The question addressed here is which strain along [0001] under uniaxial stress yields a volume per atom of 28.84 Å³ for GaInSbAs (R3m), within 0.03 Å³. It is answered by PBEsol calculations in VASP. Only the settings -2, -1, 0, +1 and +2 % could be sampled in the runs.

A first run at 0 % gives 28.59 Å³. Because stretching a crystal usually gives it more volume, and the current value is too low, the search was moved to +1 %. There, 28.73 Å³ was obtained.

A straight line through the last two results reaches the target at about +1.8 %. The nearest available setting, +2 %, gives 28.86 Å³. The target value, 28.84 Å³, is thus reached within the tolerance, and the search was stopped.

The calculations discussed in this section are collected below, listed in the order in which they were made.

| strain (%) | volume per atom (Å³) |
|---|---|
| 0 | 28.59 |
| 1 | 28.73 |
| 2 | 28.86 |